Matching a wanted volume per atom within crystals that contain phosphorus

Among 15 crystals that contain phosphorus, we search for one whose volume per atom is 27.32 Å³ within 0.70 Å³. The candidates are calculated one by one with PBEsol, using SIESTA.

We start from the known mean atomic mass of each candidate, listed here.

| candidate | structure | mean atomic mass (u) |
|---|---|---|
| GaP | zinc blende | 50 |
| Cu3P | P6_3/mmc | 55 |
| AlGaSbP | R3m | 62 |
| SnP | rock salt | 75 |
| Ga3P2N | I-4m2 | 48 |
| ScAlGa2P4 | I2_12_12_1 | 42 |
| TiWPC | P-6m2 | 69 |
| Ca2Cu2AsP | P-6m2 | 52 |
| AlBiAsP | P3m1 | 85 |
| GaAlP2 | Pmn2_1 | 40 |
| Li4HgP2 | R-3m | 41 |
| In3SbP2 | I-4m2 | 88 |
| NiMoP2 | P6_3/mmc | 54 |
| Ba2ZnBiP | Ima2 | 116 |
| Y2PTe2S | P-3m1 | 83 |

Among crystals that contain phosphorus, a higher mean atomic mass mostly goes with a larger volume per atom, according to earlier results. This guided which candidate to try next. We start with Y2PTe2S, which gives 23.72 Å³. Too low, so we move to a higher mean atomic mass. The candidate AlBiAsP has 85 u and gives 27.72 Å³. This is within the tolerance of the target value, so this crystal is the one we wanted and no further candidates need to be checked.